Adjustment of biaxial strain in the (0001) plane to set the minimum direct gap of BN (P-6m2)

Calculations with HSE06@PBE in GPAW were used to find the biaxial strain in the (0001) plane giving BN (P-6m2) a minimum direct gap of 6.005 eV, within 0.010 eV. Before these calculations, the structures had been relaxed with rev-vdW-DF2. Only the settings -3, -2, -1 and 0 % were available for the runs.

The search began at 0 %, which gave 5.835 eV.
With the first run already at the end of the available settings and its result too low, only one side was left to search. The run at −1 % followed and gave 5.919 eV.
A straight line through the last two runs reached the target at about −2.0 %. The nearest setting available, −2 %, gave 6.007 eV.
That met the target of 6.005 eV within the tolerance, so the search stopped.